The question is which of 11 crystals of two elements has a transverse speed of sound of 4.71 km/s, within 0.10 km/s. I calculate the transverse speed of sound with r2SCAN+rVV10 in VASP, one candidate at a time. The table below lists the mean nearest-neighbour distance of each candidate from earlier calculations.

| candidate | structure | mean nearest-neighbour distance (Å) |
|---|---|---|
| Zr2Pd | I4/mmm | 2.89 |
| PbF2 | fluorite | 2.55 |
| YN | zinc blende | 2.28 |
| ScTe | NiAs type | 2.94 |
| MoSi2 | P6_222 | 2.55 |
| ScPd3 | Cu3Au type | 2.80 |
| CdPt3 | Cu3Au type | 2.83 |
| TlI | CsCl type | 3.63 |
| MoB2 | P6/mmm | 1.96 |
| WS2 | Pa-3 | 2.42 |
| Ag3Pd | P-6m2 | 2.83 |

Earlier results for crystals of two elements show that those with a larger mean nearest-neighbour distance mostly have a lower transverse speed of sound. This relation guides the choice among the candidates. Starting with ScTe, I obtain a transverse speed of sound of 2.63 km/s. That is too low, so the next candidate should have a smaller mean nearest-neighbour distance. I chose YN, whose mean nearest-neighbour distance is 2.28 Å. It gives 2.65 km/s. The value lies below the target, which points to a smaller mean nearest-neighbour distance. The next candidate is MoB2, with 1.96 Å, and it yields 4.75 km/s. That matches the target of 4.71 km/s, and the search ends after three runs.